## Search for a target electron affinity among films that contain nitrogen

The aim is to find which of 11 films that contain nitrogen has an electron affinity of 2.732 eV, within 0.100 eV. The electron affinity is calculated for one candidate at a time with PW91 in SIESTA. The band gap of each candidate, known from earlier calculations, is listed in the following table.

<table>
<tr><th>candidate</th><th>crystal structure</th><th>film</th><th>band gap (eV)</th></tr>
<tr><td>Al2Ga5In3N10(11-20)</td><td>–</td><td>8 Å, Al at the surface</td><td>1.053</td></tr>
<tr><td>LaVN2F2(110)</td><td>Imma</td><td>8.0 Å</td><td>1.448</td></tr>
<tr><td>LaCuNCl(11-20)</td><td>R3m</td><td>8.0 Å</td><td>1.902</td></tr>
<tr><td>GaN(001)</td><td>–</td><td>8 Å, Ga at the surface</td><td>0.156</td></tr>
<tr><td>Ga5In3Bi2N10(11-20)</td><td>–</td><td>8 Å, Bi at the surface</td><td>1.490</td></tr>
<tr><td>Al2PN(11-20)</td><td>R3m</td><td>3.4 Å</td><td>2.739</td></tr>
<tr><td>Li2HfN2(10-11)</td><td>P-3m1</td><td>5.0 Å</td><td>1.942</td></tr>
<tr><td>In2PN(11-20)</td><td>P3m1</td><td>9.7 Å</td><td>0.358</td></tr>
<tr><td>Li2SnN2(10-11)</td><td>P-3m1</td><td>10.1 Å</td><td>1.115</td></tr>
<tr><td>Sc2Ga5In3N10(11-20)</td><td>–</td><td>8 Å, Sc at the surface</td><td>1.379</td></tr>
<tr><td>GaInN2(11-20)</td><td>–</td><td>8 Å, In at the surface</td><td>0.778</td></tr>
</table>

Previous results for films that contain nitrogen show band gap and electron affinity varying in opposite directions in most cases, those with a larger band gap having a smaller electron affinity. This was used to direct the search. The first calculation, for LaCuNCl(11-20), yields an electron affinity of 1.535 eV. This result is too low, so a crystal with a smaller band gap is taken next: Li2SnN2(10-11), with 1.115 eV. It gives 2.663 eV. This crystal is therefore the one sought.